At what biaxial strain in the (0001) plane does the strain normal to the plane of Ti4TaC5 (R-3m) reach 0.43 %, within 0.09 %? Calculations with PET-MAD-S 1.6 in UPET answer the question. The calculations could be run only at -1.5, -0.75, +0.75 and +1.5 %.

A first run at +1.5 % returns −0.93 %. The result is too low. Basic physics says that a crystal that is stretched in a plane usually gets thinner across it. This makes −0.75 % the sensible next setting. It returns 0.47 %.

This meets the target closely enough, and the search ends. Between the runs, an interpolation puts exactly 0.43 % at about −0.686 %.